We are looking for a crystal with a Young's modulus of 338.7 GPa, give or take 8.0 GPa, among 12 crystals that contain zirconium. Each candidate is calculated in turn with PET-OMat-S, using UPET. For each candidate, the formation energy from previous calculations is listed below.

```
candidate,formation energy (eV/atom)
ZrTiW2Si4 (Pmm2),-0.25
ZrIr3 (Cu3Au type),-0.75
Zr2SiC3 (Cm),0.21
ZrSiC2 (R3m),0.03
ZrMnNi2 (Amm2),-0.19
ZrTiPt2Si2 (Pmn2_1),-1.07
Zr3TiN2 (Amm2),-1.29
Zr2Hf3N5 (R-3m),-1.81
ZrHfV2Si4 (Pm),-0.61
ZrV2C (Cmcm),-0.33
ZrPtSi2 (Pmma),-0.69
ZrTiNb2Si8 (C222),-0.54
```

Among crystals that contain zirconium, a higher formation energy has mostly gone with a lower Young's modulus in earlier results. The search uses this as a guide.

First up is ZrMnNi2, which gives 102.8 GPa.

As the result is below the target, the next candidate should have a lower formation energy. Zr2Hf3N5, at -1.81 eV/atom, comes out at 338.2 GPa.

This crystal meets the target of 338.7 GPa, so no further candidates need checking.